### How we set the lattice parameter a of SiO2 (rutile) by changing the share of O replaced by N

The question was at which share of O replaced by N the lattice parameter a of SiO2 (rutile) would reach 4.2381 Å, within 0.0010 Å, and we answered it with PET-OMat-S calculations in UPET 0.3.1. Only the settings 0, 6.25, 12.5 and 25 % are admissible for the calculations.

We opened with a run at 6.25 %. It returned 4.2446 Å.

That was too high, and from one run we could not tell which way to move, so we ran a second one at 0 %. It gave 4.2375 Å. That fell inside the tolerance, and we were done after two runs.